Tuning the density of Sn2S3O12 (R-3) through the biaxial strain in the (0001) plane

The aim of this part of the work was to locate the biaxial strain in the (0001) plane for which the density of Sn2S3O12 (R-3) equals 3.600 g/cm³ within a tolerance of 0.010 g/cm³. The calculations were carried out with rev-vdW-DF2 in VASP. Since runs are possible only at -3, -2, -1 and 0 %, the answer is restricted to these values.

The search started from 0 %, which gives a value of 3.656 g/cm³. With the first run at the edge of the range giving too high a value, the search could continue in one direction only, and the run at -2 % then gave 3.566 g/cm³. The straight line defined by the last two results crosses the target at approximately -1.2 %, so the next run was made at -1 %, the nearest available setting. It yields 3.628 g/cm³. Between the neighbouring settings -2 % and -1 % the result passes the target of 3.600 g/cm³, yet neither setting gives a value within the tolerance, so the search concluded without a match. The nearer result belongs to -1 % (3.628 g/cm³), and interpolating linearly suggests the target would be met at about -1.5 %.